**Finding the strain along [110] under uniaxial stress that gives MgAlHC (P4/mmm) its wanted uniaxial stress**

At which strain along [110] under uniaxial stress does the uniaxial stress of MgAlHC (P4/mmm) reach 1.2 GPa, within 0.2 GPa? Calculations with RPBE in SIESTA answer this. The available runs use -1.5, -0.75, +0.75 and +1.5 %, and nothing lies in between.

We start at -1.5 % and obtain -2.4 GPa. At this point the value is too low. The next run uses +0.75 %, because more stretching needs more tensile stress, and it gives 1.1 GPa. The search ends here, since the result matches 1.2 GPa within the tolerance.